We want to know at which biaxial strain in the (001) plane the density of HfO2 (rutile) comes to 9.398 g/cm³, give or take 0.020 g/cm³. The calculations were done with PBEsol in CP2K. I should say that runs are possible at -0.8, 0, +0.8 and +1.6 % and at nothing in between.

I started at 0 %, which gave 9.517 g/cm³. The value so far is too high. Since stretching a crystal usually lowers its density, the next setting belongs on the side that corrects this, so I tried +0.8 %, which gives 9.412 g/cm³. That meets the target within the tolerance, so there was no need to go further. In all, the search used two runs.